**Setting the transverse speed of sound of NaI (rock salt) by means of share of Na replaced by Cs**

The target is a transverse speed of sound of 1.203 km/s for NaI (rock salt), with a tolerance of 0.020 km/s. The setting varied is the share of Na replaced by Cs. Each run uses PBEsol in VASP 6.6.1. Calculations are available only at 0, 25, 50, 75 and 100 %.

The search starts at 75 %. The result is 1.129 km/s.

This value is too low. One run does not show which way to go. A second run is therefore made at 25 %. It gives 1.317 km/s.

A linear estimate from the last two runs puts the target near 55 %. The closest setting that can be used is 50 %. The run there gives 1.211 km/s.

The tolerance is met. The search took three runs in total.